The band gap of GaCuPCl (R3m) as a function of strain along [0001] under uniaxial stress

The question is which strain along [0001] under uniaxial stress gives GaCuPCl (R3m) a band gap of 1.192 eV, within 0.009 eV. Runs at several settings with PBE in Quantum ESPRESSO answer it. For reference, the available settings are 0, +1.5, +3 and +4.5 %, and no others.

Starting at 0 %, the calculation gives 1.304 eV. A value above the target at the outermost setting leaves settings on one side only. The next, +3 %, yields 1.188 eV. With this, the target of 1.192 eV is reached within the tolerance, and no further runs are needed.